Worked solution: a target density among crystals of space group Pm-3m

Problem: which of 14 crystals of space group Pm-3m has a density of 2.64 g/cm³, within 0.20 g/cm³? I calculate the density with PET-OMAD-S in UPET 0.3.1, one candidate at a time.

Known in advance is the mean atomic mass of each candidate, as follows.

```
candidate  mean atomic mass (u)
Rb3KF4                    46.44
KLi3I4                    70.94
La4SeS3                   91.35
K4Br3F                    51.89
Pb4Te3S                  155.46
Y4Sb3P                    93.98
Sc3GaPb                   82.36
Lu3InC                   130.35
K4H3F                     22.30
Cu3AgBr4                  77.27
Sr3PbTe4                 122.56
Zr3TaC4                   62.83
Na4BrCl3                  34.78
HfTi3N4                   47.26
```

I choose using a trend from earlier results for crystals of space group Pm-3m: where the mean atomic mass is higher, the density is mostly higher as well.

My first choice is Zr3TaC4, which gives 8.57 g/cm³. To bring the value down I need a lower mean atomic mass, so I calculate Na4BrCl3 (34.78 u) and find 2.49 g/cm³. That matches the target of 2.64 g/cm³ within the tolerance, so I stop here.